## Adjusting strain along [100] under uniaxial stress to reach a chosen density in MnCoNi2 (Pmmm)

At which strain along [100] under uniaxial stress does the density of MnCoNi2 (Pmmm) come to 9.057 g/cm³, within 0.008 g/cm³? Calculations with PBEsol, run in VASP, are used to settle this. No runs can be made between the listed settings, which are -3, -2, -1 and 0 %.

The initial run is made at 0 % and returns 9.011 g/cm³. It is known that stretching a crystal usually lowers its density. With the value so far too low, the workflow continues on the side this indicates and calculates -2 %, which yields 9.111 g/cm³. The linear estimate from the last two runs is about -0.9 %. Taking the nearest available setting, -1 %, the calculation gives 9.060 g/cm³. Since the result falls inside the tolerance, the search is complete after three runs.